Using PBE in SIESTA 5.4.2, runs at several settings of share of Ge replaced by Sn are made until the lattice parameter a of Si11Ge3C2 (Cm) lies within 0.0500 Å of 26.2314 Å. At settings other than 0, 33.3, 66.7 and 100 %, no runs are possible.

At 0 %, the first run gives 25.4521 Å. Result of the first run: too low, at an extreme setting. That leaves the settings on one side only. Next: 33.3 %, which gives 25.7955 Å. Next comes 66.7 %, the available setting nearest to 76 %, where a straight line through the last two runs reaches the target. It gives 26.2248 Å. The search therefore ends here, after three runs, with a result close enough to 26.2314 Å.